## Searching over pressure for a target lattice parameter a in InP (zinc blende)

At which pressure does the lattice parameter a of InP (zinc blende) come to 5.901 Å, within 0.010 Å? I answered this with PBE calculations in VASP 6.6.1. The available settings are 0, 2, 4 and 8 GPa. No runs are possible between or beyond these values.

The first run, at 0 GPa, gave 5.957 Å. The current value is too high. Pressure usually shortens the lattice parameters, so I chose 2 GPa as the next setting. It gave 5.896 Å.

Since this lies within the tolerance, no further runs were needed. The search took two runs in total. Exactly 5.901 Å would be reached at about 1.84 GPa, by interpolation between the runs.